**Tuning of Al (fcc) toward a target pressure by means of the isotropic strain**

For Al (fcc), the isotropic strain is sought at which a pressure of -1.2 GPa is obtained, with a tolerance of 0.4 GPa. All runs were carried out with PBEsol in the unnamed plane-wave code. The settings accessible to the calculations are restricted to -3, -2.5, -2, -1.5, -1, -0.5, +0.5, +1 and +2 %.

The first calculation, at +2 %, gives -4.3 GPa. The last value was found to be too low. This points to the side of +0.5 %, because compressing the lattice raises the pressure, and a value of -1.2 GPa was obtained with that setting. Since the deviation from -1.2 GPa is within the tolerance, this setting was accepted and the search was terminated after two runs.